Using SevenNet with SevenNet-l3i5, we determine the pressure at which the volume per atom of Si (diamond) comes to 20.449 Å³, allowing a tolerance of 0.060 Å³. Runs are limited to 0, 1.5, 3, 4.5 and 6 GPa, and no intermediate settings are available.

We begin at 1.5 GPa, which gives 20.102 Å³. So far the value is too low. It is known that pressure lowers the volume per atom. The search therefore moves to 0 GPa, which gives 20.421 Å³. The target value is thus reached within the tolerance, and the search ends at this point.